## Finding a wanted maximum zone-centre phonon frequency without LO shift among crystals of three elements

Find one of 13 crystals of three elements whose maximum zone-centre phonon frequency without LO shift is 531.06 cm⁻¹, within 20.00 cm⁻¹. You compute the candidates one after another using PET-MAD-S 1.6 in UPET 0.3.1. We start from known values. The next table gives the volume per atom of each candidate from earlier work.

| candidate | volume per atom (Å³) |
|---|---|
| Hf2TiSi3 (P-3m1) | 17.88 |
| SiGeSn2 (P3m1) | 28.18 |
| Ca2AuC (Cmcm) | 20.87 |
| Zn2CdO3 (Imm2) | 13.08 |
| NbMoAs4 (Cm) | 17.79 |
| Cu2PtO4 (I4_1/a) | 10.72 |
| Zr3HfSi4 (Pmm2) | 18.27 |
| Al2GaSb3 (P3m1) | 29.34 |
| In5As4P (Imm2) | 27.85 |
| Cd2AsCl (P3m1) | 29.37 |
| Al2PtRu (P4/mmm) | 13.69 |
| Lu4As3P (Pm-3m) | 22.28 |
| HfZnF6 (R-3) | 14.35 |

For crystals of three elements, previous calculations show that volume per atom and maximum zone-centre phonon frequency without LO shift mostly move in opposite directions. A larger volume per atom thus points to a lower maximum zone-centre phonon frequency without LO shift, and we choose accordingly.

For In5As4P, the first candidate, you obtain 307.69 cm⁻¹. Too low, so you choose NbMoAs4, whose volume per atom is smaller at 17.79 Å³. The calculation gives 278.61 cm⁻¹. With NbMoAs4, the value moves the wrong way. The volume per atom does not tell the whole story, so you keep searching. To raise the value, you take Cu2PtO4, with a smaller volume per atom (10.72 Å³), and obtain 646.87 cm⁻¹. A straight line through the two latest results reaches the target at a volume per atom of about 12.94 Å³. The best match left is Zn2CdO3 (13.08 Å³), and it yields 542.80 cm⁻¹. The value is close enough to 531.06 cm⁻¹, so this crystal is the answer.